The aim is to find the biaxial strain in the (110) plane that brings the strain normal to the plane of VAlFe2 (Heusler) to -1.001 %, with a tolerance of 0.100 %. Runs were done with PBE in VASP 6.6.1. It should be kept in mind that calculations are possible at -2, -1, +1 and +2 % and at no other settings.

A first calculation was made at -1 %, giving 0.632 %. The value so far is too high. Since a crystal that is stretched in a plane usually gets thinner across it, the next run uses +1 %, which gives -0.636 %. A straight line through the last two runs reaches the target at about +1.6 %. The nearest available setting is +2 %, which gives -1.278 %. Between the adjacent settings +1 % and +2 %, the result passes through the target of -1.001 %, but both values miss it by more than the tolerance. The best available setting is therefore +2 %, with -1.278 %. A linear estimate puts the crossing at about +1.6 %.